Which of these 9 crystals of three elements has an elastic constant C12 of 30.3 GPa, to within 1.0 GPa? We work through them one at a time with optB88-vdW in CP2K.

Before starting, it helps to have the mean nearest-neighbour distance of each candidate at hand. These values come from earlier calculations:

| candidate | mean nearest-neighbour distance (Å) |
|---|---|
| ZrTiS4 (P-3m1) | 2.5111 |
| GaAlSb2 (P-4m2) | 2.6977 |
| HfTiS4 (P-3m1) | 2.4946 |
| BaIBr (P3m1) | 3.3153 |
| In2SbAs (R3m) | 2.7432 |
| Ti3AuC (Pm-3m) | 2.2607 |
| Sn3Se5S (P3m1) | 2.7560 |
| Al3As2P (I-4m2) | 2.4389 |
| AgBiO2 (R-3m) | 2.1775 |

Among crystals of three elements, a larger mean nearest-neighbour distance mostly goes with a lower elastic constant C12, according to earlier results. This tells us where to look first.

For BaIBr, the first candidate, the elastic constant C12 is 11.2 GPa. That is too low, so next we take a crystal with a smaller mean nearest-neighbour distance: Sn3Se5S, whose mean nearest-neighbour distance is 2.7560 Å. It gives 27.1 GPa. Drawing a straight line through the last two points, we expect the target near a mean nearest-neighbour distance of 2.6434 Å. So we take GaAlSb2 (2.6977 Å) and get 16.6 GPa. With GaAlSb2 we went further from the target instead of closer. The mean nearest-neighbour distance clearly does not decide everything, but we continue. Since we fell short, we look for a smaller mean nearest-neighbour distance. HfTiS4, at 2.4946 Å, gives 29.8 GPa. This is within the tolerance, so the search ends with this crystal after four runs.